The aim is to find the share of P replaced by Sb at which the band gap of InP (zinc blende) equals 0.34 eV to within 0.01 eV. Calculations were performed with HSE06 in VASP. All crystal structures were relaxed beforehand with r2SCAN. Within this data set, the setting takes the values 0, 25, 50, 75 and 100 % only.

Starting at 50 %, the calculation gives 0.38 eV. The value is too high. To determine the direction of change, a second run at 75 % was made, which gives 0.35 eV. This meets the target within the tolerance, so the search terminates.